## A wanted minimum direct gap among crystals of three elements

The search covers 13 crystals of three elements. Goal: a minimum direct gap of 1.97 eV, within 0.30 eV. Each candidate is run separately with G0W0@PBE in VASP. Geometries were taken from PBEsol relaxations done before these calculations. Already at hand is the mean atomic mass of every candidate:

```
candidate  structure  mean atomic mass (u)
Na2MgF4       I4/mmm                    21
NaLi5As2        P3m1                    26
MgZnO2            Cm                    30
CaSO4         I4_1/a                    23
NaPN2          I-42d                    20
TiCO4          F-43m                    21
CaClF         P4/nmm                    32
Li2HfF6        P-31m                    34
YNbO4           Cmmm                    41
SrMg2Bi2       P-3m1                   111
InTlS2      P6_3/mmc                    96
LaScO3          P3m1                    46
LaTaO4         I-4m2                    64
```

In earlier results on crystals of three elements, mean atomic masses and minimum direct gaps mostly move in opposite directions: a higher mean atomic mass, a smaller minimum direct gap. That guides the choice.

1. Li2HfF6 comes first, with a minimum direct gap of 11.85 eV.
2. Above target, so SrMg2Bi2 is chosen for its higher mean atomic mass of 111 u. It yields 1.10 eV.
3. Linear estimate from the last two results: a mean atomic mass near 105 u. Of the remaining candidates, InTlS2, at 96 u, comes nearest. Result: 1.78 eV.

The search ends here, after three runs. This crystal is the one sought.